Screening of crystals that contain germanium with respect to density of states near the Fermi level

Among 14 crystals that contain germanium, the one with a density of states near the Fermi level of 0.520 states/eV per atom, within 0.020 states/eV per atom, was sought. The density of states near the Fermi level was calculated for one candidate at a time at the vdW-DF3-opt1 level with Quantum ESPRESSO. The following table lists the candidates together with their mean nearest-neighbour distance, taken from earlier calculations.

| candidate | structure | mean nearest-neighbour distance (Å) |
|---|---|---|
| LaAlGe | P-6m2 | 2.749 |
| TaW2Ge6 | C222 | 2.632 |
| Ge2Sb2Te5 | P-3m1 | 2.942 |
| TaV2Ge6 | C222 | 2.587 |
| V3Ge | Pm-3n | 2.424 |
| Ni2SiGe | P2_1 | 2.355 |
| ZrCuGe2 | P4/nmm | 2.596 |
| ZrNiGe2 | P4/nmm | 2.557 |
| In2Ge2Te5 | P-3m1 | 2.893 |
| ZrCoGe2 | P4/nmm | 2.537 |
| Sc2GeTe | R-3m | 2.770 |
| Sc2GeS | R-3m | 2.651 |
| TaNb2Ge6 | C222 | 2.661 |
| Sc2GeSe | R-3m | 2.701 |

For crystals that contain germanium, earlier results indicate that the density of states near the Fermi level is mostly lower when the mean nearest-neighbour distance is larger. This relation was applied in selecting the candidates.

A value of 0.217 states/eV per atom was obtained for the first candidate, LaAlGe.

As the value was too low, TaW2Ge6 was taken next because of its smaller mean nearest-neighbour distance of 2.632 Å. A value of 0.378 states/eV per atom was obtained.

A straight line through the last two results put the target at a mean nearest-neighbour distance of about 2.529 Å. Of the candidates left, ZrCoGe2 came nearest, at 2.537 Å, and gave 0.519 states/eV per atom.

This crystal matches the target of 0.520 states/eV per atom within the tolerance and was accordingly taken as the result of the search.